It was to be found at which strain along [110] under uniaxial stress the band gap of GaP (zinc blende) comes to 1.47 eV, within 0.02 eV. For this, calculations were run with PBE+D3 in SIESTA. The answer has to be looked for among 0, +1.5, +3 and +4.5 %, since runs are possible at these settings only.

A first run was made at 0 % and gave 1.62 eV. Since the first run already used an extreme setting and its value came out too high, the search could only continue in one direction. The next run was made at +3 %, which gave 1.31 eV. A straight line through the last two results gives about +1.5 % for the target. The nearest available setting is +1.5 %, which gave 1.47 eV. The target of 1.47 eV is met within the tolerance, so no further runs were needed.